The question is which of 11 crystals that contain lithium has a density of 7.46 g/cm³, within 0.20 g/cm³. I answer it by calculating the candidates one after another with PET-MAD-S 1.6 in UPET 0.3.1. For every candidate I already have the mean atomic mass, given in this table.

```
candidate      structure  mean atomic mass (u)
Li2GePbSe4           I-4                  76.2
LiSbS2              R-3m                  48.2
Na2LiSc3S6          P2/m                  31.7
NaLi2Sc3N3Cl3         Cm                  26.7
LiPd2Sb          Heusler                  85.4
LiCuCl2           P4/mmm                  35.3
LiCl            wurtzite                  21.2
Li2WGeSe6             R3                  74.4
LiAg2Sb          Heusler                  86.1
LiTa2AgS6           Cmmm                  66.9
Li2GeS3               Cc                  30.4
```

Among crystals that contain lithium, earlier results show that a higher mean atomic mass mostly goes with a higher density. I let this guide which candidate to try. First I calculated Li2GePbSe4, and the density is 4.54 g/cm³. Since the result is too low, I moved to LiAg2Sb, whose mean atomic mass is higher at 86.1 u. The result is 7.57 g/cm³. This is the crystal I was looking for, so the search ends after two runs.